Search for a target maximum zone-centre phonon frequency without LO shift among crystals of space group Cmmm that contain tungsten

For 11 crystals of space group Cmmm that contain tungsten, the question is which one reaches a maximum zone-centre phonon frequency without LO shift of 232 cm⁻¹ within 20 cm⁻¹. One candidate after another is calculated with LDA, using VASP 6.6.1.

Known from earlier calculations, the mean nearest-neighbour distance of the candidates is as follows.

```
candidate  mean nearest-neighbour distance (Å)
VWO4                                      1.92
WMoSi4                                    2.58
MgW                                       2.68
WMo                                       2.70
NbW                                       2.75
WSiO4                                     1.80
CrWSi4                                    2.52
TaV2W3                                    2.61
NbWO4                                     1.98
TiW                                       2.67
VW                                        2.60
```

Among crystals of space group Cmmm that contain tungsten, a larger mean nearest-neighbour distance has mostly gone with a lower maximum zone-centre phonon frequency without LO shift in earlier results. The choice of candidate follows this.

The first candidate is WSiO4, with a calculated maximum zone-centre phonon frequency without LO shift of 909 cm⁻¹. Since the result exceeds the target, the next candidate is NbW, with a larger mean nearest-neighbour distance of 2.75 Å. Its result is 240 cm⁻¹. With this value inside the tolerance, the search is complete after two runs.